A crystal with a prescribed volume per atom from among crystals that contain barium

Which of 9 crystals that contain barium reaches a volume per atom of 14.3 Å³, within 0.3 Å³? To answer this, I computed the volume per atom of one candidate at a time with PET-OMat-S in UPET. The table below gives the known mean atomic mass of every candidate.

```
candidate,structure,mean atomic mass (u)
Ba2VAsO6,P4/mmm,50
Ba2LaNi3O7,Pmmm,54
BaMnO3,P6_3/mmc,48
Ba2CeMoS6,P4/mmm,70
Ba2CaWO6,I4/m,59
Ba2LiOsO6,Fm-3m,57
Ba3SrO4,Pm-3m,70
BaEuZr2O6,P4/mmm,57
BaGaCuH6,F-43m,31
```

Within crystals that contain barium, earlier calculations show that the volume per atom mostly rises together with the mean atomic mass, such that a higher mean atomic mass means a larger volume per atom. The search followed this trend.

The search opened with Ba2VAsO6, which yielded 13.4 Å³. The result lies below the target, which calls for a higher mean atomic mass. I took Ba2LaNi3O7, at 54 u, and its calculation gave 14.3 Å³. With 14.3 Å³, Ba2LaNi3O7 lies within the tolerance of the target. The search took two runs.